**A screen of crystals that contain germanium for a chosen mean nearest-neighbour distance**

Which of 9 crystals that contain germanium has a mean nearest-neighbour distance of 2.6841 Å, within 0.0300 Å? We calculate the mean nearest-neighbour distance with PBE in VASP, one candidate at a time. The table below gives the mean atomic mass of all candidates. These values are known beforehand.

```
candidate   structure  mean atomic mass (u)
GeSeS            Imma                    61
GeSnSeS            Pm                    76
Si2GeN4          Imma                    26
MnCuGe2O6          R3                    36
TiNiGe           Pnma                    60
ZnCu2GeTe4      I-42m                    97
ZnGeN2            R3m                    42
PdSiGe         P4/nmm                    69
GeSnO4           P2_1                    43
```

We use a trend from earlier results. In crystals that contain germanium, the mean nearest-neighbour distance is mostly larger when the mean atomic mass is higher. First candidate: MnCuGe2O6. Result: 1.9285 Å. Below the target. Next candidate: GeSnSeS, with a higher mean atomic mass of 76 u. Result: 2.6774 Å. The result is within the tolerance of the target. We have found the crystal.